A surface energy of 0.302 J/m², within 0.030 J/m², is the target for a search among 10 films that contain strontium. The calculations use SevenNet-0 in SevenNet 0.13.0, one candidate after another. The table gives the mean nearest-neighbour distance of the candidates, known from earlier calculations.

| candidate | crystal structure | film | mean nearest-neighbour distance (Å) |
|---|---|---|---|
| Sr2SO(11-20) | R-3m | 5.9 Å | 2.5900 |
| SrCaPBr(110) | P4/mmm | 12.3 Å | 2.9731 |
| BaSrZr2O6(100) | I-42m | 5.8 Å | 2.1319 |
| Sr2CuO3(100) | Immm | 3.6 Å | 2.0957 |
| Sr2HfSnO6(100) | I4/m | 5.7 Å | 2.1008 |
| Sr3CrN3(0001) | P6_3/m | 7.9 Å | 2.1098 |
| Sr2MgWO6(100) | I4/m | 8.4 Å | 2.0141 |
| SrCu2O3(100) | Pmmn | 4.0 Å | 1.9813 |
| SrZnO2(010) | Pnma | 8.3 Å | 2.0461 |
| SrCo2P2(101) | I4/mmm | 10.6 Å | 2.3657 |

The search is guided by a trend seen in earlier results for films that contain strontium: where the mean nearest-neighbour distance is larger, the surface energy is mostly lower.

The first candidate is Sr2HfSnO6(100), with a surface energy of 0.924 J/m². Since the value lies above the target, Sr2SO(11-20) is chosen next for its larger mean nearest-neighbour distance of 2.5900 Å. It yields 0.766 J/m². To lower the result, a crystal with a larger mean nearest-neighbour distance is taken: SrCaPBr(110) (2.9731 Å). Its result is 0.294 J/m². Its result meets the target of 0.302 J/m² within the tolerance, and the search among the crystals ends.